Our target is a maximum zone-centre phonon frequency without LO shift of 259.99 cm⁻¹, within 4.00 cm⁻¹, among 13 crystals that contain platinum. The maximum zone-centre phonon frequency without LO shift is calculated one crystal at a time with EAM in LAMMPS. We start from known values. Earlier calculations give the following bulk moduli:

| candidate | structure | bulk modulus (GPa) |
|---|---|---|
| Fe3Ni2Pt | Cmmm | 159.51 |
| Fe2Pd9Pt | P4/mmm | 199.85 |
| PdPt5 | P-6m2 | 262.41 |
| Co2PdPt | P2_1/m | 218.78 |
| CoNi2Pt | C2/m | 199.82 |
| Co3Ni3Pt | R3m | 180.03 |
| Fe3NiPdPt | P3m1 | 201.29 |
| Fe2CoPt | Pmmm | 169.62 |
| NiPt3 | Cu3Au type | 265.32 |
| TiCoPtMo | F-43m | 167.08 |
| Fe2Co7Pt | P3m1 | 174.12 |
| Fe2PdPt5 | I4/mmm | 269.83 |
| Fe2NiPt | I4/mmm | 173.43 |

Earlier results for crystals that contain platinum show that those with a higher bulk modulus mostly have a lower maximum zone-centre phonon frequency without LO shift. We use this to guide the choice.

Our first calculation, for CoNi2Pt, gives 293.80 cm⁻¹.

That is too high, so next we take a crystal with a higher bulk modulus: Co2PdPt, whose bulk modulus is 218.78 GPa. It gives 260.50 cm⁻¹.

This crystal meets the target, and we stop after two runs.